## Searching crystals of space group Amm2 for a given bulk modulus

Which of 13 crystals of space group Amm2 has a bulk modulus of 218 GPa, within 8 GPa? The bulk modulus is calculated for one candidate at a time with PET-OMAD-S in UPET 0.3.1.

Earlier calculations give the volume per atom of every candidate. These values are collected in the following table.

```
candidate	volume per atom (Å³)
Nb6BC3	11.9
Cu8SbAs3	14.3
Zr5HfAl2N2	17.0
AlIn3Sb2P2	28.3
Si7Sn	21.6
TaNbAl6	15.6
Al4AsP3	21.0
Cd4Te3Se	32.7
Al2In2SbAs3	26.9
Al4P3N	17.5
La2InSi	28.2
V6BC3	9.0
Cd7HgTe2Se6	29.7
```

Among crystals of space group Amm2, a larger volume per atom has in earlier results mostly gone together with a lower bulk modulus. The search draws on this tendency.

Starting with Al4AsP3, we obtain 79 GPa.

The result falls short of the target. We therefore turn to V6BC3, whose volume per atom of 9.0 Å³ is smaller. Its value is 292 GPa.

A straight line through the last two results puts the target at a volume per atom of about 13.2 Å³. Among the remaining candidates, Cu8SbAs3 comes nearest with 14.3 Å³, and it gives 113 GPa.

The last two results define a straight line. It reaches the target at a volume per atom of roughly 11.2 Å³, so Nb6BC3, at 11.9 Å³, is next. Its value is 253 GPa.

After four runs, the search has not found the wanted crystal. The results and the guiding rule place its volume per atom between 11.9 Å³ and 14.3 Å³, with 218 GPa as the aim. No untried candidate falls in this interval. The nearest value came from Nb6BC3, with 253 GPa.